Using SevenNet-l3i5 in SevenNet 0.13.0, the substitution energy is calculated for candidates from a set of 12 gallium-doped crystals, one after another, until one reaches 0.32 eV within 0.08 eV. Earlier calculations give the change in volume per atom of each candidate, as listed in the following table.

| candidate | crystal structure | defect | change in volume (%) |
|---|---|---|---|
| GeTe | R3m | Ga-doped, cell of 32 atoms | −0.278 |
| MoSi4C5 | P3m1 | Ga-doped, cell of 40 atoms | 1.199 |
| ZrHfSi2 | Amm2 | Ga-doped, cell of 24 atoms | 0.813 |
| Al2InN3 | P3m1 | Ga-doped, cell of 36 atoms | 0.558 |
| Mg2Cd3Te5 | R3m | Ga-doped, cell of 30 atoms | −0.963 |
| Mg2SiO4 | P-3m1 | Ga-doped, cell of 42 atoms | 1.053 |
| YAl3 | P6_3/mmc | Ga-doped, cell of 24 atoms | −0.422 |
| Ti6Sn2B | P-62m | Ga-doped, cell of 27 atoms | −1.333 |
| Nb3Al5 | Pmmm | Ga-doped, cell of 32 atoms | −0.060 |
| InN | wurtzite | Ga-doped, cell of 36 atoms | −1.708 |
| SiGe2Pb | P-4m2 | Ga-doped, cell of 32 atoms | 0.549 |
| SiGe2 | P3m1 | Ga-doped, +4.5% biaxial strain in the (0001) plane, cell of 24 atoms | 0.301 |

The choice is guided by earlier results for gallium-doped crystals, in which a larger change in volume per atom was mostly accompanied by a higher substitution energy.

The calculation for Ga-doped SiGe2, the first candidate, gives −0.06 eV. The value falls short of the target. The next choice is Ga-doped SiGe2Pb, which has a larger change in volume per atom of 0.549 %, and the calculation gives −0.09 eV. Contrary to the rule of thumb, Ga-doped SiGe2Pb gives a value further from the target. This shows that the change in volume per atom does not decide the outcome alone, and the search goes on. Because the last result is too low, the search moves to a crystal with a larger change in volume per atom, namely Ga-doped ZrHfSi2 (0.813 %). The result is 0.38 eV. Since this result is within the tolerance of the target value, the search among the candidates is complete.